Search among crystals that contain tin for a given density

Which of 11 crystals that contain tin comes to a density of 7.743 g/cm³, within 0.200 g/cm³? Calculations with PET-OMAD-S in UPET, made one candidate at a time, answer this. For all candidates the mean atomic mass is known beforehand, as shown here.

| candidate | structure | mean atomic mass (u) |
|---|---|---|
| Si3Sn | R3 | 50.74 |
| SiSn | rock salt | 73.40 |
| SnS | Pnma | 75.38 |
| Cu2SnS3 | Imm2 | 57.00 |
| Si2GeSnO8 | Immm | 31.29 |
| Hf3SnO8 | P-4m2 | 65.18 |
| Si10SnC | C222 | 34.30 |
| HfSiSnC | Pmm2 | 84.32 |
| ZnSnPbS3 | I4mm | 81.24 |
| SrHf2SnO6 | P4/mmm | 65.93 |
| Si10GeSn | Cm | 39.35 |

Earlier results for crystals that contain tin show that those with a higher mean atomic mass mostly have a higher density, and I used this to guide the choice.

I began with ZnSnPbS3, which gave 6.022 g/cm³.

With the result too low, a higher mean atomic mass was called for, and HfSiSnC (84.32 u) came next, giving 7.820 g/cm³.

The calculation for HfSiSnC gave 7.820 g/cm³, which meets the target of 7.743 g/cm³.